The question was at which share of Ni replaced by Pt the volume per atom of Ta2Ni (I4/mcm) reached 16.56 Å³, within 0.10 Å³. I answered it with calculations using r2SCAN in the unnamed code. Only the settings 0, 25, 50, 75 and 100 % were available for runs, so I could not check anything in between.

Starting at 100 %, I got 17.56 Å³.

The result from the first run, made at an end setting, was too high. Because no setting existed past that end, the search could only continue in one direction, and 75 % gave 17.06 Å³.

The last two runs, joined by a straight line, pointed to about 50 %. The closest setting I could use was 50 %, and it gave 16.54 Å³.

That met the target: at 50 % the value was 16.54 Å³, against 16.56 Å³, after three runs in total.

For reference, these were all the runs, in the order they were done:

| share replaced (%) | volume per atom (Å³) |
|---|---|
| 100 | 17.56 |
| 75 | 17.06 |
| 50 | 16.54 |